**Dependence of the in-plane stress of GaN (wurtzite) on the biaxial strain in the (0001) plane and choice of a working point**

The aim of this experiment is to find the biaxial strain in the (0001) plane at which GaN (wurtzite) has an in-plane stress of 7.289 GPa, with a tolerance of 0.800 GPa. The runs use AM05 in SIESTA 5.4.2. Calculations are available only at the following settings: -2, -1, +1 and +2 %.

Run 1 is made at +1 %. It gives 4.037 GPa.
So far the result is too low. It is known that more stretching needs more tensile stress. The search therefore continues with +2 %, and the calculation returns 7.487 GPa.
This value satisfies the tolerance, so the protocol stops at this point.